The biaxial strain in the (10-10) plane at which GaSb (wurtzite) has an in-plane stress of 1.23 GPa (tolerance 0.20 GPa) is determined from a series of PET-OMat-S calculations with UPET. Calculations are available only at -2, -1, +1 and +2 %.

Run 1: +2 %, result 1.72 GPa.

The result is too high. The next setting, -1 %, was taken on the side indicated by the fact that more stretching needs more tensile stress. It gave -0.98 GPa.

A straight line through the last two results puts the target near +1.5 %. At +1 %, the nearest setting available, the value is 0.88 GPa.

The target 1.23 GPa lies between the results for +1 % and +2 %, which are adjacent settings. Neither is within the tolerance. Of the two, +1 % is closer (0.88 GPa). A straight line between them gives about +1.4 % for the target.

All runs described above are listed below in the order in which they were carried out.

| strain (%) | in-plane stress (GPa) |
|---|---|
| 2 | 1.72 |
| -1 | -0.98 |
| 1 | 0.88 |